# The biaxial strain in the (0001) plane required for a chosen volume per atom in Si3Ge2 (R3m)

Our task is to locate the biaxial strain in the (0001) plane that brings the volume per atom of Si3Ge2 (R3m) to 21.373 Å³, within 0.050 Å³, by means of PBEsol calculations in VASP. Runs may be carried out at 0, +1, +2 and +3 %, and at no other settings.

Starting at 0 %, we obtain 21.038 Å³.

We know from physics that stretching a crystal usually gives it more volume. With the present value too low, the appropriate next setting is +1 %, and the calculation there gives 21.382 Å³.

This agrees with the target within the tolerance, and the search concludes.

By interpolation between the runs, a value of precisely 21.373 Å³ would be expected at about +0.97 %.